**Selecting one of the crystals of space group C2/m by its Debye temperature**

I looked for a crystal among 12 crystals of space group C2/m with a Debye temperature of 198.32 K, within 20.00 K, calculating the Debye temperature for one candidate at a time with PBEsol in VASP 6.6.1. Each candidate's volume per atom was already available from earlier calculations. I list them here.

| candidate | volume per atom (Å³) |
|---|---|
| Sc3AlN4 | 10.52 |
| TiMoN2O2 | 12.40 |
| Mg3ZnSe4 | 19.78 |
| Y2ScInN4 | 13.11 |
| Tl2BiSbSe4 | 28.13 |
| Ca2CdC3N6 | 13.86 |
| Ba2Bi2Se3O2 | 26.13 |
| Sr4TiSnO8 | 14.11 |
| Mg4ZnO5 | 9.41 |
| TaP2 | 15.58 |
| In2Cu3RhO6 | 12.96 |
| Zn3Si2GeN6 | 8.88 |

Among crystals of space group C2/m, a larger volume per atom has mostly gone with a lower Debye temperature in earlier results, and I chose candidates accordingly. The first candidate is Mg4ZnO5, whose Debye temperature comes out as 798.96 K. The value is above the target. Moving to a larger volume per atom, I calculated Ba2Bi2Se3O2, whose volume per atom is 26.13 Å³, and found 206.27 K. That is within the tolerance of the target, and I stopped the search at this crystal.